For Si2Ge5C3 (Cm), I need the pressure that brings the volume per atom to 12.856 Å³, within 0.060 Å³. The runs use r2SCAN in VASP 6.6.1. I can only run the calculation at 0, 4, 8 and 12 GPa.

Starting point 0 GPa. Result: 14.072 Å³. So far the result is too high. I know that pressure lowers the volume per atom. That points to 8 GPa, and there I got 13.202 Å³. From a straight line through the last two runs: about 11.2 GPa. Next run at 12 GPa, the closest I can use. Result: 12.868 Å³. That is within the tolerance, so I stop here.